## Finding the biaxial strain in the (001) plane at which W3Mo (Fm-3m) reaches a given density

W3Mo (Fm-3m): which biaxial strain in the (001) plane gives a density of 16.505 g/cm³, to within 0.040 g/cm³? Calculations with EAM in LAMMPS should answer this. Only -2, -1, 0, +1 and +2 % can be run, and nothing else is available.

Starting at +1 % gives 16.701 g/cm³. +2 % next, because the value is too high and stretching a crystal usually lowers its density. Result: 16.492 g/cm³. Inside the tolerance, so search finished. Total: two runs.